# Finding the biaxial strain in the (010) plane that sets the volume per atom of FeNiPdPt (Pmmm)

Goal: the biaxial strain in the (010) plane where FeNiPdPt (Pmmm)'s volume per atom comes to 12.733 Å³, within 0.020 Å³. Calculations are done with EAM in LAMMPS. The choice of setting is limited to -4.5, -3, -1.5 and 0 %.

The first run is at 0 %. It gives 12.871 Å³.
At this point the value is too high. The next setting follows from a known fact: stretching a crystal usually gives it more volume. So we take -3 %. This gives 12.597 Å³.
A straight line through the last two runs reaches the target at about -1.5 %. The nearest available setting is -1.5 %. It gives 12.740 Å³.
That is close enough. The search took three runs.